Search among crystals of space group C2/m for a set maximum zone-centre phonon frequency without LO shift

Using UPET with PET-MAD-S 1.6, candidates among 11 crystals of space group C2/m are calculated one by one until one has a maximum zone-centre phonon frequency without LO shift of 536.91 cm⁻¹, within 10.00 cm⁻¹. Listed here: mean nearest-neighbour distance for every candidate, taken from earlier calculations.

```json
[
  {"candidate": "Al6CuRu2", "mean nearest-neighbour distance (Å)": 2.5604},
  {"candidate": "Hf4CdPd", "mean nearest-neighbour distance (Å)": 2.9344},
  {"candidate": "Ta2Br", "mean nearest-neighbour distance (Å)": 2.6922},
  {"candidate": "Ta3V2C5", "mean nearest-neighbour distance (Å)": 2.1179},
  {"candidate": "Pb2AsPS6", "mean nearest-neighbour distance (Å)": 2.4468},
  {"candidate": "TiTaAl6", "mean nearest-neighbour distance (Å)": 2.7042},
  {"candidate": "ZnPtSe2", "mean nearest-neighbour distance (Å)": 2.4091},
  {"candidate": "K5Br2Cl3", "mean nearest-neighbour distance (Å)": 3.1721},
  {"candidate": "W3Si4Ge2", "mean nearest-neighbour distance (Å)": 2.5940},
  {"candidate": "Au3PdSn2", "mean nearest-neighbour distance (Å)": 2.7294},
  {"candidate": "Si", "mean nearest-neighbour distance (Å)": 2.3436}
]
```

Choice of candidate uses a trend from earlier results: among crystals of space group C2/m, those with a larger mean nearest-neighbour distance mostly have a lower maximum zone-centre phonon frequency without LO shift. For Hf4CdPd, taken first, the maximum zone-centre phonon frequency without LO shift is 166.88 cm⁻¹. The result is below target. Next comes Si, whose mean nearest-neighbour distance is smaller at 2.3436 Å, and it gives 534.38 cm⁻¹. That matches. Search done after two runs.